## Search among films that contain mercury for a target electron affinity

Target: electron affinity of 3.934 eV (tolerance 0.030 eV). Candidates: 15 films that contain mercury. Method: HSE06, the unnamed code, one candidate per run.

Values of the band gap, known from earlier calculations, are:

```
candidate,crystal structure,film,band gap (eV)
Cd3Hg2SeS4(100),I-4m2,6.3 Å,1.8
InHgPSe(11-20),R3m,8.4 Å,1.7
MgZn2Hg2Te5(100),I-4m2,6.7 Å,1.7
HgZnTe2(110),I-42d,8.9 Å,1.9
Mg2Zn2HgSe5(100),I-4m2,4.1 Å,2.7
ZnHgSe2(100),Pna2_1,3.6 Å,2.3
Cd4HgTe4Se(010),Imm2,11.4 Å,1.5
AlAgHg2S4(100),I-42m,5.8 Å,3.1
CdHgS2(100),Pna2_1,7.2 Å,2.0
Zn3Hg2Se5(100),Imm2,6.2 Å,2.2
Mg2CdHgTe4(11-20),P3m1,4.6 Å,3.0
CdHg2Se2S(100),Cmc2_1,19.2 Å,1.2
ZnCd2Hg2S5(010),Cm,4.1 Å,2.7
MgHgTe2(110),I-42d,6.8 Å,2.2
MgHgS2(010),Cm,4.1 Å,3.1
```

Trend used for selection, valid for films that contain mercury: a larger band gap usually goes with a smaller electron affinity, according to earlier results.

Candidate 1: InHgPSe(11-20), result 4.163 eV. The value is too high. CdHgS2(100), whose band gap is larger at 2.0 eV, is calculated next and gives 4.285 eV. With CdHgS2(100), the search moved away from the target, showing that band gap is not all that counts. Since the value is above the target, ZnHgSe2(100) is chosen for its larger band gap (2.3 eV). Result: 3.782 eV. This is too low, so a crystal with a smaller band gap is next: Zn3Hg2Se5(100), with 2.2 eV. It gives 3.921 eV. This is the crystal being searched for, and the search ends.